Using UPET 0.3.1 with PET-OMAD-S, I went through 12 point defects in crystals that contain cadmium one at a time to find one with a defect formation energy of 1.19 eV, within 0.20 eV. Here is the maximum shift of a host atom for each candidate, taken from earlier calculations.

```
candidate,crystal structure,defect,max. shift of a host atom (Å)
CdPd5As,P4/mmm,"Pd-on-Cd antisite, cell of 28 atoms",0.041
Cd3Te2Se,C2,"Te vacancy, cell of 23 atoms",1.161
MgCd4Te4Se,Cm,"Cd vacancy (site 2 of 4), cell of 29 atoms",0.380
CdZnS2,R3m,"Cd vacancy (site 2 of 2), cell of 31 atoms",0.260
CdCu2SiSe4,I-4,"Cu vacancy (site 2 of 2), cell of 31 atoms",0.152
CdHgSnS4,I-4,"Cd-on-Hg antisite, cell of 35 atoms",0.016
MgZnCd2O4,Pm,"Zn-on-Cd antisite (site 2 of 2), cell of 32 atoms",0.219
CdHgTeS,P-4m2,"Hg vacancy, cell of 31 atoms",0.638
MgZnCdTe3,P3m1,"Te vacancy (next to 4 Mg), cell of 47 atoms",0.617
MgCdSeS,Pmm2,"Cd vacancy, cell of 31 atoms",0.869
ZnCd3Te4,P-43m,"H interstitial, cell of 33 atoms",0.611
Cd4TeSe2S,Pm,"Te-on-Se antisite (site 2 of 2), −1% biaxial strain in the (001) plane, cell of 32 atoms",0.149
```

Past results on point defects in crystals that contain cadmium point one way. A larger maximum shift of a host atom usually comes with a higher defect formation energy, and that helps decide what to try.

I started with the Te vacancy in Cd3Te2Se, which gives a defect formation energy of 2.13 eV.

That's too high, so next is a crystal with a smaller maximum shift of a host atom: the Cd vacancy in MgCdSeS, at 0.869 Å. It gives 3.62 eV.

Against the rule of thumb, the Cd vacancy in MgCdSeS moved away from the target. Maximum shift of a host atom is a guide, not the whole story. As the result lies above the target, the Cd vacancy in MgCd4Te4Se is chosen next for its smaller maximum shift of a host atom of 0.380 Å. It yields 2.50 eV.

Too high. Going to a smaller maximum shift of a host atom, I picked the Pd-on-Cd antisite in CdPd5As (0.041 Å), which gives 1.25 eV.

That matches the target of 1.19 eV, and the search is done after four runs.